For GeSn3O8 (P2/m), the share of Sn replaced by Zr is sought at which the lattice parameter a equals 4.7395 Å to within 0.0010 Å. The calculations use PBEsol in VASP. The runs are restricted to the settings 0, 33.3, 66.7 and 100 %. Intermediate values cannot be computed.

The initial run at 33.3 % gives a value of 4.7061 Å. The value is too low, but a single run does not indicate the direction. A second run at 100 % gives 4.7428 Å. The runs at 33.3 % and 100 % lie on either side of the target. The next run, at 66.7 %, gives 4.7400 Å. This value meets the tolerance, and no further runs are needed. Interpolating between the runs gives about 66.2 % for a value of exactly 4.7395 Å.